**Finding the biaxial strain in the (0001) plane that gives W2Mo2Se5S3 (P3m1) the wanted band gap**

The task is to find out at which biaxial strain in the (0001) plane the band gap of W2Mo2Se5S3 (P3m1) equals 0.88 eV, within 0.01 eV, using calculations with GFN1-xTB in tblite. One practical point before we go on: calculations can be done only at -1.5, -0.75, 0, +0.75 and +1.5 %.

We start at +1.5 % and get 0.50 eV. Here is what we know so far: the first run used the end of the range, and its value is too low. The remaining settings all lie on one side of it. Trying 0 % next, we get 0.73 eV. Following a straight line through the last two runs, the target should be at about −0.98 %. So we try −0.75 %, the nearest available setting, and get 0.85 eV. Good direction, but not enough. We try −1.5 %, further on, which gives 0.88 eV. This result is within the tolerance, and we are done after four runs.